Setting the mean nearest-neighbour distance of Ba2TaFeO6 (P4/mmm) by strain along [110] under uniaxial stress

Sought here is the strain along [110] under uniaxial stress at which Ba2TaFeO6 (P4/mmm) attains a mean nearest-neighbour distance of 2.1124 Å, within 0.0010 Å, as calculated with PBEsol in VASP. Runs are restricted to -4.5, -3, -1.5 and 0 %, and no intermediate settings can be computed.

With the first setting, -1.5 %, the value is 2.1280 Å. So far the value is too high. Since stretching a crystal usually moves its atoms apart, the next setting lies on the side that corrects this, and -4.5 % gives 2.1127 Å. The target of 2.1124 Å is met within the tolerance, and no further runs are needed.